The aim is to find, among 8 crystals that contain mercury, a crystal whose mean nearest-neighbour distance is 2.730 Å to within 0.010 Å. Candidates are calculated one after another using PET-OMat-S in UPET 0.3.1. The table below gives the known mean atomic mass for every candidate.

```
candidate       structure  mean atomic mass (u)
Mg3HgSe2S2           Pmm2                 61.95
HgPtSn       half-Heusler                171.46
CdNi6Hg2Pb3         P-6m2                123.95
Hg3TeSe2             P3m1                147.89
MgZn2HgTe4          P-4m2                108.26
Mn3HgTe4            P-3m1                109.48
Zn2CdHgS4            P3m1                 71.50
MgHg2Se2S            P3m1                102.58
```

The selection is guided by a trend seen in earlier results for crystals that contain mercury: those with a higher mean atomic mass tend to have a larger mean nearest-neighbour distance. The first result, for Zn2CdHgS4, is 2.430 Å. The last value being too low, Hg3TeSe2 follows, with a higher mean atomic mass of 147.89 u. It returns 2.737 Å. With this result inside the tolerance, the crystal is identified and the search stops.